## Crystals of space group R-3m: search for a given elastic constant C12

To find which of 14 crystals of space group R-3m reaches an elastic constant C12 of 113.1 GPa within 4.0 GPa, we ran PET-MAD-S 1.6 calculations in UPET, one candidate at a time. Each candidate's mean nearest-neighbour distance had been calculated earlier. These values are given below.

```
candidate   mean nearest-neighbour distance (Å)
KTe2Se6                                  2.7215
AlGaAu                                   2.5995
Ag4PbSb2                                 2.9206
Hf5CN4                                   2.2631
TaNbSi2                                  2.5534
K2NaAu3Sb2                               3.0159
HgPbS2                                   2.8439
Mo2P2O                                   2.0970
Zr5CN4                                   2.2982
AgAu3Se2                                 2.7292
Ge2SeS                                   2.7485
CdHgC2N4                                 1.5201
Sc4GaN5                                  2.2071
ZrMoSi2                                  2.5452
```

Earlier results had shown that, for crystals of space group R-3m, the mean nearest-neighbour distance and elastic constant C12 mostly move in opposite directions, a larger mean nearest-neighbour distance going with a lower elastic constant C12. This informed the choice.

A first calculation for K2NaAu3Sb2 gave 13.8 GPa. This was too low, so a crystal with a smaller mean nearest-neighbour distance came next: Mo2P2O, whose mean nearest-neighbour distance is 2.0970 Å. It gave 175.7 GPa. Following a straight line through the last two points, we aimed for a mean nearest-neighbour distance of about 2.4523 Å. The nearest remaining crystal, ZrMoSi2 at 2.5452 Å, gave 85.0 GPa. Joining the last two results by a straight line gave a mean nearest-neighbour distance of about 2.4063 Å. We took Zr5CN4, the nearest remaining candidate at 2.2982 Å, and got 111.5 GPa. This crystal met 113.1 GPa, which ended the search after four runs.